Aim of these runs: find the number of layers at which the band gap of MoS2 (P6_3/mmc) comes to 1.901 eV within 0.040 eV. Method: r2SCAN, program: VASP. The geometries come from an earlier relaxation with PBE+D3(BJ). My calculations are restricted to 1, 2, 3 and 4 layers, so the answer has to come from those runs.

Run 1, at 2 layers, gives 1.336 eV. That is too low, and one run does not tell me which way to move, so I try 1 layer next. It gives 1.901 eV. This is close enough to 1.901 eV, and the search ends.